Calculations with vdW-DF-cx in VASP 6.6.1 are made for one candidate at a time to find which of 10 films with (11-20) faces has an ionisation energy of 4.576 eV to within 0.100 eV. Prior to these calculations, all structures had been relaxed with r2SCAN.

Starting point: band gap per candidate, from earlier calculations.

```
candidate	crystal structure	film	band gap (eV)
ZnHgTeSe(11-20)	P3m1	6.5 Å	1.30
SrBi2O6(11-20)	P-31m	11.1 Å	0.91
InP(11-20)	wurtzite	10.4 Å	1.23
InBiTe2(11-20)	R-3m	4.5 Å	0.58
LiNbO3(11-20)	R3c	10.3 Å	3.15
SnPb2Se3(11-20)	P-3m1	8.6 Å	0.78
Cd2SeS(11-20)	P3m1	8.4 Å	1.66
AlBSbN(11-20)	P3m1	3.4 Å	1.69
LiBC(11-20)	P6_3/mmc	5.5 Å	0.86
Al3Ga2Sb5(11-20)	R3m	8.7 Å	0.70
```

Guiding rule, from earlier results for films with (11-20) faces: the band gap and the ionisation energy mostly rise together, so a larger band gap points to a higher ionisation energy.

The first candidate is InP(11-20). Its ionisation energy comes out as 5.371 eV.

The result is too high. InBiTe2(11-20), with a smaller band gap (0.58 eV), follows and gives 4.545 eV.

The search ends here with this crystal. Total: two runs.